The task is to find which of 9 crystals of space group Cm that contain nitrogen has an effective electron mass of 0.764 mₑ, within 0.020 mₑ. Single-candidate runs with GLLB-SC in GPAW are used. All structures had been relaxed with PBEsol before these calculations. The minimum direct gap of each candidate, known from earlier calculations, is listed below.

| candidate | minimum direct gap (eV) |
|---|---|
| ScGaIn2N4 | 2.06 |
| Ga2InN3 | 1.56 |
| YSc2GaN4 | 2.82 |
| Zr2SiGe3N8 | 2.17 |
| AlBN2 | 5.14 |
| B2PN | 1.62 |
| AlGaIn2N4 | 1.44 |
| GaAlN2 | 4.66 |
| Ga5InN6 | 2.36 |

The selection uses a trend seen in earlier results for crystals of space group Cm that contain nitrogen: a larger minimum direct gap mostly comes with a larger effective electron mass. Ga5InN6 is taken first. Result: 0.166 mₑ. Since the result falls short of the target, the search turns to AlBN2, whose minimum direct gap is larger, at 5.14 eV. Its result is 0.763 mₑ. This is within the tolerance of the target, so this crystal is the one sought.